At which biaxial strain in the (0001) plane does AlGa2InSe6 (R3) reach a volume per atom of 22.72 Å³, within 0.03 Å³? I worked this out with PBEsol calculations in GPAW 26.7.0. For the setting itself, the options are limited to 0, +0.8, +1.6 and +2.4 %.

The run at 0 % came first, with 22.05 Å³. With the current value too low, and given that stretching a crystal usually gives it more volume, the sensible next step was +1.6 %. It produced 22.48 Å³.

Going by a straight line through the last two points, about +2.49 % should hit the target. The nearest setting, +2.4 %, gave 22.70 Å³. This lands close enough to the target of 22.72 Å³, and the search ended after three runs.